### Which biaxial strain in the (110) plane gives ZrO2 (P4_2/nmc) the in-plane stress we want

Using PBE in VASP, we look for the biaxial strain in the (110) plane at which ZrO2 (P4_2/nmc) reaches an in-plane stress of −9.16 GPa, allowing 1.00 GPa either way. Runs can only be done at the following settings: -3, -1.5, +1.5 and +3 %.

Starting at −1.5 %, we get −5.95 GPa. So far the result is too high. The physics helps here: more stretching needs more tensile stress. Following that, we go to −3 %, which gives −13.12 GPa. This search finishes without a setting inside the tolerance. The closest result is −5.95 GPa, from −1.5 %. The target of −9.16 GPa falls between the results of the neighbouring settings −3 % and −1.5 %, and a straight-line estimate places it near −2.2 %.